To find which of 10 films with (111) faces that contain nickel reaches a maximum atomic spin moment of 3.009 μB (within 0.090 μB), I calculated candidates one after the other using PBE in Quantum ESPRESSO.

Earlier calculations already give the density of states near the Fermi level of every candidate, listed below.

```
candidate,crystal structure,film,DOS within 0.2 eV of the Fermi level (states/eV per atom)
MnNi3(111),Cu3Au type,6.2 Å,1.166
NiPt3(111),Cu3Au type,6.7 Å,1.835
Ni3Pt(111),Cu3Au type,8.4 Å,1.667
Ni2Au3(111),–,"12 Å, Ni at the surface",1.527
Co3Ni3Pd2(111),–,"8 Å, Co at the surface",1.283
Fe3Ni3Pt2(111),–,"9 Å, Ni at the surface",0.980
Ni3Au3Pd2(111),–,"8 Å, Au at the surface",1.227
Fe2Co3Ni3(111),–,"8 Å, Co at the surface",0.974
GaNi3(111),Cu3Au type,4.1 Å,1.314
FeNi3(111),–,"10 Å, Ni at the surface",0.827
```

Among films with (111) faces that contain nickel, a higher density of states near the Fermi level has mostly gone with a smaller maximum atomic spin moment in earlier results. That steered which candidate I picked next.

Starting with Ni3Pt(111), I got a maximum atomic spin moment of 0.844 μB.

Since the result was too low, I moved to a crystal with a lower density of states near the Fermi level, Fe3Ni3Pt2(111) (0.980 states/eV per atom), and got 2.909 μB.

A straight line through the last two results puts the target at a density of states near the Fermi level of about 0.947 states/eV per atom. Of the candidates left, Fe2Co3Ni3(111) comes nearest (0.974 states/eV per atom), and it gave 2.834 μB.

That moved away from the target. So for Fe2Co3Ni3(111) the density of states near the Fermi level alone doesn't decide it. Since the result was too low, I moved to a crystal with a lower density of states near the Fermi level, FeNi3(111) (0.827 states/eV per atom), and got 3.000 μB.

Since this is within the tolerance, this crystal is the answer, found after four runs.